## Search over share of Zn replaced by Mg for the target lattice parameter a of Zn6Al3GaO12 (Cm)

This search looks for the share of Zn replaced by Mg at which the lattice parameter a of Zn6Al3GaO12 (Cm) comes to 27.99 Å, within 0.02 Å, using PBE in the unnamed plane-wave code. Our setup supports runs at 0, 16.7, 50, 83.3 and 100 % only.

At 50 %, the first calculation yields 27.74 Å. To find the direction after a result below the target, we run at 83.3 % and obtain 27.51 Å. A straight line through the two latest results meets the target near 14 %, so the next run uses 16.7 % and returns 27.99 Å. This value falls within the tolerance, and the search concludes.